Which of 11 films with (010) faces has an ionisation energy of 5.96 eV, to within 0.09 eV? To answer this, candidates are calculated one after another with r2SCAN in the unnamed code.

The candidates and their mean nearest-neighbour distance, as known from earlier calculations, are given in the table below.

| candidate | crystal structure | film | mean nearest-neighbour distance (Å) |
|---|---|---|---|
| NbNiO4(010) | P2/c | 10.9 Å | 1.8798 |
| MgGeP2(010) | Pna2_1 | 4.1 Å | 2.2794 |
| Zr2SeO3(010) | – | 10 Å, Se at the surface | 2.2070 |
| Sn2Te5(010) | C2/m | 4.3 Å | 2.7773 |
| Cu2SnTe3(010) | Imm2 | 6.4 Å | 2.5584 |
| SrCa4O5(010) | C2/m | 3.4 Å | 2.1621 |
| CdGeN2(010) | Pna2_1 | 10.3 Å | 1.9209 |
| LaTaO4(010) | C2/c | 17.1 Å | 1.9645 |
| Zn4CdTeSe4(010) | Imm2 | 4.1 Å | 2.4186 |
| Zn2CdHg2Te5(010) | Imm2 | 8.9 Å | 2.6957 |
| Ag2SnTe2Se(010) | Cmc2_1 | 6.7 Å | 2.6796 |

In earlier results for films with (010) faces, the crystals with a larger mean nearest-neighbour distance mostly have a lower ionisation energy. The search makes use of this.

The first calculation, for Ag2SnTe2Se(010), gives 5.48 eV. The value is below the target. A smaller mean nearest-neighbour distance is therefore sought, and Cu2SnTe3(010) (2.5584 Å) is calculated next, giving 4.77 eV. Against the expected tendency, Cu2SnTe3(010) gives a value further from the target. This shows that the mean nearest-neighbour distance alone does not determine the outcome, and the search proceeds. Since the result is too low, the search moves to a smaller mean nearest-neighbour distance. The candidate MgGeP2(010), whose mean nearest-neighbour distance is 2.2794 Å, gives 5.96 eV. This crystal therefore meets the target of 5.96 eV, and the search concludes after three runs.